Using PET-MAD-S 1.6 in UPET, we look for a crystal with a bulk modulus of 196.67 GPa, within 8.00 GPa, among 13 crystals of three elements. The candidates are calculated one by one. The following table shows the mean nearest-neighbour distance for all candidates, known from earlier calculations.

| candidate | structure | mean nearest-neighbour distance (Å) |
|---|---|---|
| LuGaIn2 | P4/mmm | 3.0882 |
| Ta3WC4 | C2/c | 2.1799 |
| CdPb2S3 | P-3m1 | 2.8853 |
| MgSiAs2 | Pna2_1 | 2.4144 |
| PtSbAs | P2_13 | 2.5776 |
| In4Sb3As | P-4m2 | 2.7676 |
| Si14GePb | P-42m | 2.3864 |
| NaAuSe | P6_3/mmc | 2.7938 |
| Ag2PdSn | Pmn2_1 | 2.8464 |
| HfNbP2 | P-3m1 | 2.5360 |
| Zr2Ti3N5 | C2/m | 2.1417 |
| HfWSi4 | F222 | 2.5668 |
| ZnGeO3 | R-3 | 1.8951 |

To choose the next candidate, we use a trend seen in earlier results for crystals of three elements: those with a larger mean nearest-neighbour distance mostly have a lower bulk modulus.

We start with MgSiAs2. Its bulk modulus is 60.70 GPa.

Too low. Next is ZnGeO3, whose mean nearest-neighbour distance is smaller, at 1.8951 Å. Its result is 191.38 GPa.

We are within the tolerance now, so the search stops here with this crystal after two runs.